Calculations with WC in SIESTA 5.4.2 are used to find at which strain along [1-100] under uniaxial stress the Fermi velocity of HfWSiC (R3m) equals 3.98 ×10⁵ m/s, within 0.01 ×10⁵ m/s. The calculations start from structures that had already been relaxed with PBEsol. Calculations are available only at -2, -1, 0, +1 and +2 %.

The first run, at 0 %, gives 3.89 ×10⁵ m/s.

The result lies below the target. Since one run cannot show the direction, a second one is made at +1 %. It yields 3.87 ×10⁵ m/s.

Since the value moved away from the target, a run on the other side is made at -2 %. It yields 3.98 ×10⁵ m/s.

The target is reached within the tolerance, and the search finishes here.